Our task is to find the strain along [11-20] under uniaxial stress that brings the mean nearest-neighbour distance of BaCl2 (P-62m) to 3.1360 Å, within 0.0007 Å. Each trial is a calculation with SevenNet-l3i5+D3(BJ), run in SevenNet 0.13.0. Only a fixed set of settings can be run: -1.5, -1, -0.5 and 0 %.

At -0.5 %, the starting point, the value comes out as 3.1410 Å. Here the result is too high. Since stretching a crystal usually moves its atoms apart, we can tell where to look rather than guess. The next run uses -1.5 %, and it yields 3.1316 Å. From the last two points, a straight line predicts the target at roughly -1.03 %. At -1 %, the nearest available setting, we get 3.1363 Å. We are now within the tolerance, and the search is complete.